This search looks for the pressure that gives Bi2Te3 (R-3m) a mean nearest-neighbour distance of 3.124 Å, within 0.001 Å. All runs use MS-B86bl in VASP 6.6.1. The available settings are 0, 1, 2 and 3 GPa. No others can be run.

First setting 0 GPa. The value comes out as 3.150 Å. Pressure usually brings the atoms closer together. The value so far is too high. So 2 GPa is tried next. It gives 3.128 Å. The change was in the right direction. A further step to 3 GPa gives 3.124 Å. The target was 3.124 Å. This result is within the tolerance. No further runs are needed.